### The shear modulus of crystals of two elements and how to select by it

In this exercise we search among 15 crystals of two elements for one whose shear modulus is 31.33 GPa within 6.00 GPa. Each candidate is calculated in turn with r2SCAN in the unnamed plane-wave code. For each candidate, the volume per atom has been calculated before, and we gather these values in the table below.

```
candidate	structure	volume per atom (Å³)
TlBr	rock salt	37.3
Sn3N4	P31c	16.9
Ti5Se4	I4/m	18.2
TiZn2	cubic Laves	14.8
CO2	P4_12_12	7.5
PtIr3	Cu3Au type	14.5
PtSb	NiAs type	20.9
Ta2Mo3	R-3m	16.5
MoO3	Cmcm	14.3
In3Pb	Cmmm	27.6
SnO2	I4_1/amd	13.6
Li3Cu	Cu3Au type	15.1
LiGa2	fluorite	17.1
Cu2Se	Pn-3m	23.1
Ta2O5	Pbam	17.3
```

For crystals of two elements, earlier results indicate that volume per atom and shear modulus mostly run against each other. A larger volume per atom tends to mean a smaller value of shear modulus, and we let this steer the search.

We start with TlBr, for which the calculation gives 6.47 GPa. This is too low, so we turn to a crystal with a smaller volume per atom: In3Pb, whose volume per atom is 27.6 Å³. It gives 5.00 GPa. This time the rule of thumb fails: In3Pb lies further from the target than before, so the volume per atom cannot be all that counts. The search continues. Since the result is too low, we choose Cu2Se, whose volume per atom of 23.1 Å³ is smaller. The calculation gives 0.55 GPa. The result for Cu2Se moved away from the target, against the rule of thumb, so the volume per atom is not all that counts. We continue the search. We are below the target and therefore move to a smaller volume per atom. For Ti5Se4, at 18.2 Å³, we find 44.88 GPa. The straight line through the two latest results meets the target at a volume per atom of about 19.7 Å³. Among the remaining crystals PtSb, with 20.9 Å³, is closest, and its result is 34.48 GPa. The result meets the condition, so this is the crystal sought, found after five runs.